Calculations with PET-MAD-S 1.6 in UPET 0.3.1 are used to find, among 13 crystals that contain fluorine, one whose maximum zone-centre phonon frequency without LO shift equals 456 cm⁻¹ within 10 cm⁻¹. One candidate is calculated at a time. The mean nearest-neighbour distance of each candidate is known from earlier calculations and is listed below.

| candidate | structure | mean nearest-neighbour distance (Å) |
|---|---|---|
| HgPbF3 | R3c | 2.42 |
| Au4NF | I-4m2 | 2.17 |
| Sr2YTaF12 | C222 | 2.11 |
| Ba2SiGeF12 | C2/m | 1.88 |
| Li3Ag2F5 | Immm | 2.05 |
| AgBiF4 | Cmmm | 2.29 |
| KWN2F | P4/mmm | 2.16 |
| Rb4TaGaF12 | P-3m1 | 2.10 |
| CsRbSnF6 | P3m1 | 2.21 |
| SrHgF3 | R3c | 2.43 |
| Cd2NF | P-3m1 | 2.38 |
| KBiF6 | P4_2/mcm | 2.08 |
| BaPbCl2F2 | R-3m | 2.83 |

Earlier results for crystals that contain fluorine show that those with a larger mean nearest-neighbour distance mostly have a lower maximum zone-centre phonon frequency without LO shift. This guides the choice of the next candidate.

Calculated first, Ba2SiGeF12 has a maximum zone-centre phonon frequency without LO shift of 767 cm⁻¹. As the result exceeds the target, the next candidate should have a larger mean nearest-neighbour distance. Cd2NF, with 2.38 Å, yields 452 cm⁻¹. As the result falls within the tolerance, this crystal is the one the search was for.